At what biaxial strain in its plane does the mean nearest-neighbour distance of WTe2 (single layer) come to 2.739 Å, within 0.001 Å? This is answered by calculations with PBE+SOC, carried out in VASP. The data set contains runs for -1.5, -0.75, 0, +0.75 and +1.5 %, and for no other settings.

Starting at 0 %, the calculation gives 2.744 Å. So far the value is too high. It is known that stretching a crystal usually moves its atoms apart. This points to -0.75 % as the next setting, and the run there gives 2.739 Å. The result is within the tolerance, so the search stops here.